The question considered is which of 12 crystals of three elements reaches a maximum zone-centre phonon frequency without LO shift of 465.16 cm⁻¹, with a tolerance of 30.00 cm⁻¹. The maximum zone-centre phonon frequency without LO shift is computed candidate by candidate, with vdW-DF-cx in SIESTA 5.4.2.

For reference, the volumes per atom of the candidates, taken from earlier calculations, are as follows.

\begin{tabular}{lrr}
\hline
candidate & structure & volume per atom (Å³) \\
\hline
LiSbTe2 & P-3m1 & 28.1 \\
W2MoO9 & Cmmm & 15.2 \\
RbCdSb & P4/nmm & 33.7 \\
Ag3SI & R3 & 23.0 \\
ZnAl2S4 & spinel & 18.2 \\
LiNbO3 & R-3 & 11.1 \\
Zn2BrN & P3m1 & 17.7 \\
CdCoF4 & Cmmm & 13.6 \\
GaCuO2 & R-3m & 11.2 \\
LiTaO3 & R-3 & 11.2 \\
Cu2CN2 & I4/mmm & 12.1 \\
Mg2PBr & R3m & 27.9 \\
\hline
\end{tabular}

Among crystals of three elements, a larger volume per atom has mostly gone with a lower maximum zone-centre phonon frequency without LO shift in earlier results, and the search uses this as a guide.

The first calculation, for LiTaO3, yields 777.43 cm⁻¹. The value is above the target. Next comes a crystal with a larger volume per atom: W2MoO9, at 15.2 Å³. Its result is 967.02 cm⁻¹. For W2MoO9, the value departed from the target against expectation, which indicates that the volume per atom is not the only relevant factor. To bring the result down, a crystal with a larger volume per atom is chosen, namely Ag3SI at 23.0 Å³, and it yields 266.14 cm⁻¹. The straight line through the two most recent results reaches the target at a volume per atom of about 20.8 Å³. ZnAl2S4, whose volume per atom of 18.2 Å³ is nearest, yields 448.71 cm⁻¹. The search therefore ends with this crystal, having required four runs in total.